Which of 12 crystals that contain selenium reaches a minimum direct gap of 1.4 eV, within 0.1 eV? We answer this with LDA in CP2K, calculating one candidate at a time.

The following table lists the formation energy for each candidate, taken from earlier calculations.

```
candidate,structure,formation energy (eV/atom)
Al3GaSe6,Cm,-0.75
Zn4Se3S,Cm,-0.74
Zn5HgTe4Se2,P3m1,-0.42
GeSnSe2S2,Pm,-0.30
Zn4TeSeS2,P3m1,-0.69
Sc3InSe3S3,R3m,-1.57
Zn5TeSeS3,Imm2,-0.75
InBi3Se3S3,R3m,-0.40
GaInSe2,P3m1,-0.50
Ga4Te2SeS,Pm,-0.47
Sc2Ge2Se5,P-3m1,-1.03
ZnSnSe2,R3m,-0.38
```

For crystals that contain selenium, earlier results link a higher formation energy to a smaller minimum direct gap in most cases, and the choice of the next candidate follows this trend.

First, we calculate GaInSe2 and obtain 0.3 eV.

That is too low, so the next candidate has a lower formation energy: Sc3InSe3S3, at -1.57 eV/atom. It gives 1.5 eV.

This crystal reaches the target of 1.4 eV within the tolerance, and the search stops.